### Searching crystals of space group R3m that contain silver for a given elastic constant C11

To find a crystal with an elastic constant C11 of 216.06 GPa, within 7.00 GPa, candidates from a set of 10 crystals of space group R3m that contain silver are calculated one by one. The calculations use MACE-MPA-0 in MACE.

The table below lists the formation energy of each candidate, taken from earlier calculations.

| candidate | formation energy (eV/atom) |
|---|---|
| Al3CuAg | -0.02 |
| NiCu2Ag | 0.15 |
| Li4ZnAg2Sn | -0.30 |
| NiCu3Ag2Sn2 | 0.08 |
| Ni3Ag3Sn2 | 0.08 |
| KAgO | -0.56 |
| NaAgIBr | -0.96 |
| CoNi3Ag4 | 0.29 |
| Al2NiAg | -0.08 |
| NaAgBrCl | -1.14 |

The choice of candidates is guided by earlier results for crystals of space group R3m that contain silver. In these, a higher formation energy has mostly come with a higher elastic constant C11.

1. First, KAgO is calculated. Its elastic constant C11 is 36.42 GPa.
2. The last result is too low, so a crystal with a higher formation energy is next: CoNi3Ag4, whose formation energy is 0.29 eV/atom. It gives 215.76 GPa.

The search stops here, since this crystal is the one that was looked for.